# Search over strain along [100] under uniaxial stress for a target mean nearest-neighbour distance in Si5GeSn2 (Cm)

Which strain along [100] under uniaxial stress gives Si5GeSn2 (Cm) a mean nearest-neighbour distance of 2.459 Å, within 0.001 Å? Runs with GFN1-xTB in tblite are used to find it. Runs are available only at -2, -1, 0, +1 and +2 %.

The first setting is +2 %. It gives 2.461 Å. So far the result is too high. Because stretching a crystal usually moves its atoms apart, the search moved to +1 %. That run gave 2.458 Å. The search finished after two runs. The last result is within the tolerance.